For Rb2Se (antifluorite), the biaxial strain in the (110) plane that gives a density of 3.077 g/cm³, within 0.004 g/cm³, is sought with PBE calculations in the unnamed plane-wave code. The search is limited to runs at 0, +0.8, +1.6 and +2.4 %.

The first run, at 0 %, gives 3.104 g/cm³. So far the result is too high, and stretching a crystal usually lowers its density. The search therefore moves to +1.6 %: 3.047 g/cm³. The last two runs, joined by a straight line, point to about +0.76 %. +0.8 % is the closest available and gives 3.075 g/cm³. The result lies within tolerance, and the search is complete after three runs.